This section looks for the strain along [100] under uniaxial stress that gives TaW2 (Fmmm) a Fermi velocity of 7.58 ×10⁵ m/s, allowing a tolerance of 0.02 ×10⁵ m/s. The calculations were carried out with PBEsol in CP2K. The calculations were limited to the settings -2, -1, 0, +1 and +2 %. Any answer therefore refers to one of these values rather than to a point in between.

A first run was made at −2 %, and the result is 8.04 ×10⁵ m/s. The first run used the setting at one end of the available range, and the value it gave was too high. This meant that only the settings on one side of it were left to try, so the next run used −1 %, which gave 7.98 ×10⁵ m/s.

The value moved towards the target without reaching it, so +1 % was tried next and gives 7.74 ×10⁵ m/s. A linear estimate from the last two runs puts the target at roughly +2.3 %, so the next run was at +2 %, the closest setting available. It gives 7.59 ×10⁵ m/s. This is within the tolerance, so the search ended here.

A summary of each run, in the sequence in which they were made, is given in the table below.

| strain (%) | mean Fermi velocity (×10⁵ m/s) |
|---|---|
| −2 | 8.04 |
| −1 | 7.98 |
| 1 | 7.74 |
| 2 | 7.59 |